Search among films that contain oxygen for a given electron affinity

Candidates are 14 films that contain oxygen. Want electron affinity at 4.93 eV, within 0.10 eV. vdW-DF-C09 in SIESTA, one at a time. Before these runs, all structures were relaxed with PBEsol.

Band gap of the candidates, from earlier calculations:

```json
[
  {"candidate": "In2O3(100)", "crystal structure": "Pbcn", "film": "8.0 Å", "band gap (eV)": 1.21},
  {"candidate": "LiIO3(10-10)", "crystal structure": "P6_3", "film": "18.7 Å", "band gap (eV)": 3.33},
  {"candidate": "MgZn3O4(11-20)", "crystal structure": "P3m1", "film": "8.1 Å", "band gap (eV)": 1.85},
  {"candidate": "LiHC2O2(010)", "crystal structure": "P-1", "film": "9.4 Å", "band gap (eV)": 2.94},
  {"candidate": "Mg2ZnO3(001)", "crystal structure": "C2/m", "film": "11.3 Å", "band gap (eV)": 2.15},
  {"candidate": "HfO2(001)", "crystal structure": "P4_2/mnm", "film": "6.4 Å", "band gap (eV)": 4.27},
  {"candidate": "GaInO3(0001)", "crystal structure": "R-3", "film": "14.1 Å", "band gap (eV)": 1.72},
  {"candidate": "Ba2SnPbO6(100)", "crystal structure": "–", "film": "9 Å, O at the surface", "band gap (eV)": 0.33},
  {"candidate": "Cu2O(111)", "crystal structure": "Pn-3m", "film": "7.3 Å", "band gap (eV)": 0.66},
  {"candidate": "Li4TaAlO6(010)", "crystal structure": "Amm2", "film": "15.5 Å", "band gap (eV)": 3.14},
  {"candidate": "BaZnO2(10-10)", "crystal structure": "P3_121", "film": "11.9 Å", "band gap (eV)": 2.00},
  {"candidate": "Mg2Si2SO5(100)", "crystal structure": "–", "film": "12 Å, S at the surface", "band gap (eV)": 2.52},
  {"candidate": "LiTaO3(11-20)", "crystal structure": "R3c", "film": "5.1 Å", "band gap (eV)": 3.88},
  {"candidate": "AlInCu2O4(010)", "crystal structure": "C2/m", "film": "4.6 Å", "band gap (eV)": 0.47}
]
```

We pick using a trend seen before in films that contain oxygen. Those with a larger band gap mostly have a smaller electron affinity. The trend is not assumed beyond films that contain oxygen.

First candidate: BaZnO2(10-10). Electron affinity: 1.66 eV.

Under target, so smaller band gap next. Candidate AlInCu2O4(010), band gap 0.47 eV. Result: 4.45 eV.

This is below the target, so a crystal with a smaller band gap is next: Ba2SnPbO6(100), with 0.33 eV. It gives 5.42 eV.

End of search. Going by the results and the rule used, the band gap we want is between 0.33 eV and 0.47 eV. No candidate left to try is in that window. Nearest so far: AlInCu2O4(010) (4.45 eV).